This section looks for one among 10 crystals of space group P3m1 with a density of states near the Fermi level of 0.19 states/eV per atom, within 0.02 states/eV per atom. Candidates are calculated one at a time with r2SCAN in GPAW 26.7.0. All structures had first been relaxed with r2SCAN+rVV10. The following table gives the mean atomic mass of every candidate. This property is known in advance.

| candidate | mean atomic mass (u) |
|---|---|
| InBPN | 42.7 |
| ZrMoTeSe3 | 91.9 |
| GaBAsN | 42.4 |
| AlBAsN | 31.7 |
| ReMoSe2S2 | 84.0 |
| GaBPN | 31.4 |
| NbReSe2S2 | 83.5 |
| AlBPN | 20.7 |
| Ge2PbC | 91.1 |
| HfMoTeSe3 | 106.5 |

For crystals of space group P3m1, a higher mean atomic mass mostly goes with a higher density of states near the Fermi level. The search uses this as a guide.

The search starts with Ge2PbC. It gives 0.44 states/eV per atom. The value is too high. So the search moves to a lower mean atomic mass. The next candidate is InBPN (42.7 u), which gives 0.18 states/eV per atom. The value is close enough to 0.19 states/eV per atom. This crystal is therefore the answer.